# Pressure as a means to set the minimum direct gap of ZnSn3O4 (P4mm)

At which pressure does the minimum direct gap of ZnSn3O4 (P4mm) come to 1.639 eV, within 0.020 eV? This is answered with r2SCAN+rVV10 in VASP 6.6.1. The available runs are limited to 0, 1.5, 3, 4.5 and 6 GPa.

At 0 GPa, the first run gives 1.897 eV. Too high a result at the end of the range leaves only one direction open. The first run gave such a result. The next run therefore uses 3 GPa. It yields 1.704 eV.

By a linear estimate from the last two runs, the target lies at about 4.0 GPa. The next run is at 4.5 GPa, the closest setting. It gives 1.639 eV. The result is close enough to the target. The search took three runs.